This search uses PBE+D3(BJ) in Quantum ESPRESSO to calculate the ionisation energy of 11 films that contain sulfur, one at a time, until one comes to 5.724 eV within 0.060 eV. Structure relaxation was done separately, with PBEsol, ahead of the calculations reported here.

From previous calculations, the band gap of every candidate is known. The table lists them.

| candidate | crystal structure | film | band gap (eV) |
|---|---|---|---|
| BaCa2S3(11-20) | P-3m1 | 8.3 Å | 2.2 |
| Li2Ga2TeS3(11-20) | – | 8 Å, Te at the surface | 1.7 |
| Be2CdHgS4(11-20) | P3m1 | 9.3 Å | 1.6 |
| InAgTeS(11-20) | R3m | 4.0 Å | 2.5 |
| RbSO2F(001) | P2_1/m | 6.8 Å | 4.5 |
| Li2Ga2S3O(11-20) | – | 8 Å, O at the surface | 2.3 |
| CdS(11-20) | wurtzite | 10.3 Å | 1.8 |
| NaBiSeS(11-20) | R3m | 8.2 Å | 1.7 |
| LiGaS2(11-20) | – | 8 Å, S at the surface | 2.2 |
| Cd2HgSe2S(100) | Imm2 | 8.5 Å | 1.1 |
| AgBiS2(11-20) | R-3m | 8.0 Å | 0.8 |

Earlier results for films that contain sulfur show that those with a larger band gap mostly have a higher ionisation energy, which helps guide the choice.

Candidate one is InAgTeS(11-20), and it gives 5.827 eV. The result is above the target. Moving to a smaller band gap, we try BaCa2S3(11-20) (2.2 eV), which gives 4.247 eV. Joining the last two results with a straight line suggests a band gap near 2.5 eV. Among those left, Li2Ga2S3O(11-20) is nearest with 2.3 eV. It comes out at 5.764 eV. This is the crystal we were looking for, found after three runs.